For GeO2 (Pa-3), we ask which pressure gives a volume per atom of 8.36 Å³, with a tolerance of 0.02 Å³, and answer it with PBEsol runs in Quantum ESPRESSO 7.5. Runs can be performed at 0, 3, 6 and 12 GPa, but not at any intermediate setting.

At 0 GPa, the first result is 8.73 Å³. The result so far is too high. Since pressure lowers the volume per atom, we move to 6 GPa, which gives 8.54 Å³. The last two runs suggest, on a straight line, a setting of about 11.7 GPa. We use 12 GPa and get 8.37 Å³. This is within the tolerance, so the search ends here after three runs.